### Setting biaxial strain in the (0001) plane to obtain a target volume per atom for MoSeS (P-6m2)

The question was which biaxial strain in the (0001) plane gave MoSeS (P-6m2) a volume per atom of 18.5 Å³, within 0.1 Å³. It was answered with calculations using PBE+D3(BJ) in VASP 6.6.1. Only the settings -2, -1, 0, +1 and +2 % were available for the runs.

The first run, at -2 %, gave 17.8 Å³.
At this point the result was too low. It is known that stretching a crystal usually gives it more volume. The search therefore moved to -1 %, which gave 18.1 Å³.
A straight line through the last two runs reached the target at about +0.3 %. The nearest setting available was 0 %, which gave 18.4 Å³.
This met the tolerance, and no further runs were needed. In total, three runs were made.